Screening crystals that contain silicon for a target band gap

The search covers 13 crystals that contain silicon. The target is a band gap of 2.9 eV with a tolerance of 0.3 eV, and each candidate is calculated singly with G0W0@PBE in VASP. All calculations start from structures that had been relaxed with r2SCAN. The table below lists the candidates together with their mean atomic mass, which is already known.

```
candidate  structure  mean atomic mass (u)
Si3Sn            R3m                    51
Si5Sn           P3m1                    43
SiSn           P-6m2                    73
TiSiO4         P-3m1                    23
TiSi2GeO8       P3m1                    25
Si3Sn           C2/m                    51
SiO2          P6_222                    20
TiSi2GeO8        P-1                    25
Si5Ge           P3m1                    36
Si3Sn          P-4m2                    51
RuSi           P2_13                    65
SnSiO4         F-43m                    35
Si2Ge3Sn          Cc                    65
```

For crystals that contain silicon, the band gap has mostly decreased as the mean atomic mass increased in earlier results. The choice of the next candidate follows this pattern.

The search starts with RuSi, which gives 0.4 eV. This result is too low. A crystal with a lower mean atomic mass is taken next. This is Si3Sn (R3m), with a mean atomic mass of 51 u, and it gives 0.6 eV. The target lies above this value. The next crystal should have a lower mean atomic mass, and Si5Ge, at 36 u, is chosen. Its result is 1.0 eV. The result is below the target. Moving to a lower mean atomic mass leads to TiSi2GeO8 (P3m1), whose mean atomic mass is 25 u. The calculation gives 7.1 eV. Drawing a straight line through the two latest results gives a mean atomic mass of roughly 33 u. Among those left, SnSiO4 lies nearest, at 35 u. It yields 6.2 eV. The search ends without a match. The results so far and the rule that guided the search put the mean atomic mass of the wanted crystal between 35 u and 36 u. None of the untried candidates falls in that range. The closest result was that of Si5Ge, at 1.0 eV.